# Search over biaxial strain in the (001) plane for a set volume per atom of Cu4SiSnO8 (P2/m)

The question is which biaxial strain in the (001) plane brings the volume per atom of Cu4SiSnO8 (P2/m) to 10.37 Å³, within 0.04 Å³. Calculations with PET-OMat-S in UPET answer it. Runs are possible only at -3, -1.5, 0, +1.5 and +3 %.

The first run, at 0 %, gives 10.54 Å³.

So far the result is too high. Since stretching a crystal usually gives it more volume, the next setting is -1.5 %. It gave 10.35 Å³.

At -1.5 %, the result is 10.35 Å³. This meets the target of 10.37 Å³. The search took two runs.

Exactly 10.37 Å³ corresponds to about -1.34 %, by interpolation between runs.